The task is to find, among 14 crystals of space group Fm-3m, one whose density equals 14.9 g/cm³ to within 0.5 g/cm³. Candidates are calculated one after another with PBE, using VASP.

Each candidate's mean atomic mass is known from the outset and appears in the table below.

| candidate | mean atomic mass (u) |
|---|---|
| ScW3 | 149.1 |
| K3Eu | 67.3 |
| Mg8O7 | 20.4 |
| HfBi2I6 | 150.9 |
| C3N | 12.5 |
| RuAs3 | 81.5 |
| CaMg2As6 | 59.8 |
| KInW2O6 | 61.8 |
| BeS3 | 26.3 |
| LiAu6 | 169.8 |
| CsO7 | 30.6 |
| K2ScZnC6N6 | 21.5 |
| YTl2OsC6N6 | 52.8 |
| MgAg2F6 | 39.3 |

Previous results for crystals of space group Fm-3m reveal that the mean atomic mass and the density tend to rise together, those with a higher mean atomic mass mostly having a higher density. This helps to narrow the search.

Beginning with YTl2OsC6N6, the density is found to be 4.1 g/cm³. Too low, then. Moving to a higher mean atomic mass leads to HfBi2I6 (150.9 u), for which the calculation returns 6.1 g/cm³. The last result lies below the target, which points to a crystal with a higher mean atomic mass. LiAu6, at 169.8 u, produces 15.2 g/cm³. This crystal is therefore the one sought, and the search ends here.